For W3MoS8 (Imm2), the strain along [100] under uniaxial stress is sought at which the volume per atom equals 16.78 Å³ within a tolerance of 0.03 Å³. The volume per atom is calculated with GFN1-xTB using tblite 0.8.0. Calculations are available only at -4.5, -3, -1.5 and 0 %.

The first run, at 0 %, gives 17.16 Å³.

Because stretching a crystal usually gives it more volume, a value that is too high points to −1.5 % as the next setting. This run gives 16.98 Å³.

A straight line through the last two runs reaches the target at about −3.2 %. The nearest available setting lies at −3 %, where the result is 16.80 Å³.

This is within the tolerance of the target, and the search ends here.

The following table gives all runs in the order in which they were made.

```
strain (%)  volume per atom (Å³)
0                          17.16
−1.5                       16.98
−3                         16.80
```